Target volume per atom: candidates from crystals of space group Cmmm that contain selenium

Runs with PBE in VASP are made on 13 crystals of space group Cmmm that contain selenium, one candidate at a time, to find one with a volume per atom of 23.11 Å³ to within 0.50 Å³. Each candidate's mean atomic mass is already on hand and is given in the table below.

```
candidate   mean atomic mass (u)
SbSeBr3                    88.09
ScTiSe3                    65.95
Bi2Se3                    130.97
ScAsSe4                    72.63
BeSe2                      55.65
SnPb3Se4                  132.02
SbSe4                      87.53
SiSe4                      68.79
In4PtSe                   122.22
MgZn2TeSe2                 73.43
Be3Te2Se                   60.20
ZnBe4Se                    30.07
NbSnSe4                    87.92
```

As a guide: in earlier results for crystals of space group Cmmm that contain selenium, a higher mean atomic mass usually came with a larger volume per atom.

A first run on Be3Te2Se returns a volume per atom of 18.49 Å³. Below target, hence a candidate with a higher mean atomic mass: NbSnSe4, with 87.92 u, giving 27.11 Å³. On a straight line through the last two results, the target would lie at a mean atomic mass of roughly 75.06 u. Among the remaining candidates MgZn2TeSe2 comes closest, with 73.43 u. It gives 25.57 Å³. That is too high, so a crystal with a lower mean atomic mass is next: SiSe4, whose mean atomic mass is 68.79 u. It gives 23.05 Å³. This crystal is the one sought, and the search ends.